Calculations in VASP with LDA give the density of one candidate at a time. The search covers 10 crystals that contain oxygen. The target is 9.96 g/cm³, within 0.20 g/cm³. We already have the mean atomic mass for all candidates:

| candidate | mean atomic mass (u) |
|---|---|
| W2Pb3O9 (R-3c) | 81 |
| TiIn2CoO6 (P-6m2) | 43 |
| Ga2SeO2 (I4/mmm) | 50 |
| BaHf2PbO6 (Amm2) | 80 |
| NaLaZr2O6 (Amm2) | 44 |
| Mg4ZnCdO6 (P2/m) | 31 |
| Li2SiGeO5 (Cc) | 22 |
| Sr2LaZrO6 (Fm-3m) | 50 |
| Gd2CuO4 (I4/mmm) | 63 |
| TaAlPb2O6 (P4/mmm) | 72 |

A rule from earlier results applies to crystals that contain oxygen. Those with a higher mean atomic mass mostly have a higher density. So the mean atomic mass guides the choice.

1. First up: BaHf2PbO6, with a density of 9.57 g/cm³.
2. Below target, so the search turns to a higher mean atomic mass. W2Pb3O9 has 81 u and gives 10.05 g/cm³.

That is close enough to 9.96 g/cm³. The search ends after two runs.